The thickness of a film with (110) faces at which AlGaAu (half-Heusler) reaches a target mean nearest-neighbour distance

The question here is which thickness of a film with (110) faces sets the mean nearest-neighbour distance of AlGaAu (half-Heusler) to 2.6486 Å, within 0.0001 Å, and we answer it with PBE calculations in GPAW 26.7.0. The available settings are 4.3, 6.5, 8.6 and 10.8 Å, and no others.

We start at 4.3 Å and obtain 2.6507 Å. A first result above the target at the outermost setting leaves only one direction open. The search therefore turns to 6.5 Å and finds 2.6489 Å. The direction is right, but the step is too short. At 8.6 Å, further along, the result is 2.6486 Å. This is close enough to the target of 2.6486 Å, which ends the search after three runs.